From 12 crystals that contain tin, a crystal with a maximum zone-centre phonon frequency without LO shift of 789 cm⁻¹, within 20 cm⁻¹, is to be found. Candidates are calculated singly with LDA in VASP 6.6.1.

For each candidate, the volume per atom from previous calculations is shown in the table below.

\begin{tabular}{lr}
\hline
candidate & volume per atom (Å³) \\
\hline
MgSn2Br6 (P-31m) & 29.44 \\
Co2AuSn (P4/mmm) & 13.67 \\
GeSn (wurtzite) & 27.74 \\
TiCo2Sn (Heusler) & 13.10 \\
Cd2Sn2Se3S (R3m) & 23.12 \\
Nb3V3Sn2 (R32) & 16.16 \\
SnPbO3 (Amm2) & 13.45 \\
GeSnSe2 (Cm) & 23.39 \\
Si3SnC4 (P-43m) & 11.40 \\
Si4GeSn5 (Imm2) & 26.54 \\
SnF2 (fluorite) & 15.59 \\
ScTaSn2O6 (P4/mmm) & 12.86 \\
\hline
\end{tabular}

Among crystals that contain tin, a larger volume per atom has mostly been found together with a lower maximum zone-centre phonon frequency without LO shift in earlier calculations, and the search is guided accordingly.

The first candidate is Si4GeSn5, with a maximum zone-centre phonon frequency without LO shift of 378 cm⁻¹.

Since the value is too low, SnF2 is calculated next for its smaller volume per atom of 15.59 Å³. The result is 236 cm⁻¹.

The value for SnF2 departs from the target despite the rule of thumb, indicating that the volume per atom is not decisive by itself. The search proceeds. Since the value is too low, Si3SnC4 is calculated next for its smaller volume per atom of 11.40 Å³. The result is 797 cm⁻¹.

With three runs made in total, this crystal is identified as the one sought.